Calculations with PBE in GPAW are used to determine the thickness of a film with (11-20) faces at which the ionisation energy of BeTe (wurtzite) equals 5.920 eV, within 0.030 eV. Calculations are available only at the following settings: 4, 8, 12 and 16 Å.

A first calculation at 12 Å gives 5.343 eV.

Being too low, and with the direction not yet known from one run, the result calls for a second run at 16 Å. This gives 5.224 eV.

Since the result moved away from the target, the next setting, 8 Å, lies on the other side. It gives 5.548 eV.

The result approached the target without reaching it. The next run, at 4 Å, continues in that direction and gives 5.921 eV.

The deviation from the target is within the tolerance. The search therefore ends.